Target: a density of 8.36 g/cm³ (tolerance 0.07 g/cm³) for HfSi2 (Cmcm), adjusted through the pressure. Method: PBEsol, the unnamed code. The computed settings are restricted to 0, 3, 7, 15 and 30 GPa.

The search starts at 0 GPa, with a result of 8.19 g/cm³. The value obtained so far is too low, and pressure raises the density. The search therefore moved to 7 GPa, where the result is 8.58 g/cm³. Drawing a straight line through the last two points places the target at about 3.1 GPa. The run at 3 GPa, the nearest available setting, gives 8.36 g/cm³. This is within the tolerance, and the search ends after three runs.